Locating the thickness of a film with (110) faces that yields a desired band gap for AgGaS2 (I-42d)

This section locates the thickness of a film with (110) faces at which the calculated band gap of AgGaS2 (I-42d) equals 3.57 eV, within 0.02 eV. All runs use PBE0@PBE in GPAW. Prior relaxation of the structures used r2SCAN. The accessible settings are restricted to 6, 10, 14 and 18 Å.

At 18 Å, the initial calculation yields 3.30 eV. The first run used a setting at one end of the available range and gave a value below the target, so only settings on one side remain. The next run, at 14 Å, gives 3.42 eV.

The result moved toward the target without reaching it. A run further on, at 10 Å, returns 3.56 eV. No further adjustment is required, as this result meets the tolerance.